At which share of Ti replaced by Zr does TiB2 (P6/mmm) have a transverse speed of sound of 6.3 km/s, within 0.1 km/s? To be answered by PBEsol calculations in VASP. Runs are available only at 0, 33.3, 66.7 and 100 %.

At 0 %: 7.7 km/s.
Result of the first run is above the target. That run already sat at the limit of the range, so the search can only move one way. 66.7 % gives 6.6 km/s.
A line through the last two results gives about 85 %. Nearest setting is 100 %, result 6.3 km/s.
That meets the tolerance. No further runs needed.